A search among crystals that contain bismuth for a given minimum direct gap

We ask which of 12 crystals that contain bismuth has a minimum direct gap of 3.301 eV, within 0.100 eV, and calculate the minimum direct gap one candidate at a time with PBE in SIESTA 5.4.2.

We start from the mean atomic mass, which the table gives for each candidate.

| candidate | structure | mean atomic mass (u) |
|---|---|---|
| Sc2BiBrO4 | P4/mmm | 55.35 |
| ScBiN2 | C2/m | 70.49 |
| TaBiO4 | Cmmm | 75.65 |
| Bi2Se3O10 | C2/c | 54.32 |
| TaPb2BiO6 | Amm2 | 90.03 |
| BaNaZrBiO6 | F-43m | 55.65 |
| TaBiO4 | Pbcn | 75.65 |
| BiPO4 | Pbcn | 50.66 |
| Y2AlBiO6 | Fm-3m | 50.98 |
| Sr2NbBiO6 | P4/mmm | 57.31 |
| YNiBi | half-Heusler | 118.86 |
| Mn2BiBr | P-6m2 | 99.69 |

The search draws on earlier results for crystals that contain bismuth, in which the minimum direct gap is mostly smaller where the mean atomic mass is higher.

The search starts with YNiBi and yields 0.644 eV.

Too low. The next candidate, Sr2NbBiO6, has a lower mean atomic mass (57.31 u) and yields 0.933 eV.

Since the value lies below the target, we choose a lower mean atomic mass and calculate BiPO4 (50.66 u), which gives 3.244 eV.

The search therefore ends with this crystal after three runs.